The question here is which pressure gives TiAl (P4/mmm) a Fermi velocity of 3.681 ×10⁵ m/s, within 0.005 ×10⁵ m/s, and we settled it with PBE calculations in GPAW. Calculations are available only at 0, 1.5, 3 and 6 GPa, so the answer is limited to these settings.

The first run, at 3 GPa, gives 3.692 ×10⁵ m/s. This is too high, and since one run does not show which way to go, we made a second run at 0 GPa, which gives 3.642 ×10⁵ m/s. Since the results at 0 GPa and 3 GPa bracket the target, the next run was at 1.5 GPa, in between. It gives 3.667 ×10⁵ m/s. Since the target of 3.681 ×10⁵ m/s lies between the results for 1.5 GPa and 3 GPa, which are neighbours among the available settings, and neither is within the tolerance, the search finds no suitable setting. The best is 3 GPa with 3.692 ×10⁵ m/s. A straight line through both results meets the target near 2.3 GPa.